# Finding the biaxial strain in the (100) plane that gives BaCaTi2O6 (I-42m) a target mean nearest-neighbour distance

The question is at which biaxial strain in the (100) plane the mean nearest-neighbour distance of BaCaTi2O6 (I-42m) reaches 2.0926 Å, within 0.0020 Å. This is answered by calculations with PBEsol in the unnamed plane-wave code. Apart from 0, +1.2, +2.4 and +3.6 %, no settings are accessible to the runs.

A first calculation was made at 0 %, giving 2.0882 Å. The value so far is too low. Since stretching a crystal usually moves its atoms apart, the next run uses +1.2 %, which gives 2.0967 Å. No available setting reaches the target of 2.0926 Å within tolerance. It is bracketed by the neighbouring settings 0 % and +1.2 %, of which +1.2 % is closer, with 2.0967 Å. From a straight line between the two results, the target would be met at about +0.6 %.